Setting the pressure for a given volume per atom of NaCrO2 (C2/m)

It is to be determined at which pressure a volume per atom of 9.483 Å³ ± 0.040 Å³ is obtained for NaCrO2 (C2/m). PBEsol calculations are run in VASP for this. Runs may be carried out at 0, 4, 8 and 12 GPa, and at no other settings.

The first run is made at 0 GPa, and 9.996 Å³ is obtained.

Because pressure lowers the volume per atom, a value that is too high indicates on which side the next setting should lie. The setting 8 GPa was taken and yielded 9.464 Å³.

Since the tolerance is satisfied, the search stops at this point, after two runs.